# Which of the crystals of space group Cm that contain sulfur has the wanted mean nearest-neighbour distance

Search among 13 crystals of space group Cm that contain sulfur for a mean nearest-neighbour distance of 2.80 Å, tolerance 0.02 Å. Each candidate run separately with LDA in SIESTA 5.4.2.

Known mean atomic mass for each candidate:

| candidate | mean atomic mass (u) |
|---|---|
| Pt3TeSe4S | 117.86 |
| HfNbSn2S8 | 63.77 |
| TaMoS4 | 67.52 |
| Ge3Sn3Te3SeS2 | 91.66 |
| Si2Sn2SO7 | 36.47 |
| Hg4TeSe2S | 140.00 |
| CaMg2CdS4 | 41.17 |
| GaInSeS | 73.89 |
| Mg2ZnCdS4 | 44.33 |
| MoSnS4 | 57.15 |
| Sn2TeSeS2 | 84.69 |
| Ga3Se2S | 66.53 |
| AlGaS3 | 38.58 |

For crystals of space group Cm that contain sulfur, a higher mean atomic mass mostly goes with a larger mean nearest-neighbour distance. That is from earlier results. We use it to pick the next candidate.

Run 1 is HfNbSn2S8. Its mean nearest-neighbour distance comes out at 2.50 Å. Too low a result points to a higher mean atomic mass, and Ge3Sn3Te3SeS2, at 91.66 u, is calculated next, yielding 2.81 Å. The crystal we looked for is found. The search ends.